The minimum direct gap of ScGaIn2N4 (Cmmm) should come to 0.44 eV, within 0.01 eV. The biaxial strain in the (001) plane that achieves this is sought with PBE in ABINIT 10.8.3. The available settings are -1.2, 0, +1.2 and +2.4 %, and nothing in between can be run.

The first run, at 0 %, gives 0.51 eV. That is too high. One run cannot show which way to go, so a second one follows at +1.2 %. It gives 0.47 eV. From the last two runs, a linear estimate gives roughly +2.1 %. +2.4 % is the nearest setting on offer, and it yields 0.44 eV. Close enough to 0.44 eV. The search stops after three runs.